Calculations with PET-OMAD-S, performed in UPET, were used to establish at which biaxial strain in the (0001) plane the maximum zone-centre phonon frequency without LO shift of NaSbO3 (R-3) came to 615.4 cm⁻¹ within a tolerance of 1.0 cm⁻¹. Only the settings -1.2, 0, +1.2 and +2.4 % were accessible to the calculations.

The first run, at 0 %, gave 624.0 cm⁻¹. The value was above the target. To establish the direction of change, a second run was made at +1.2 %, and it gave 615.3 cm⁻¹. The value was within the tolerance, so the search concluded after two runs.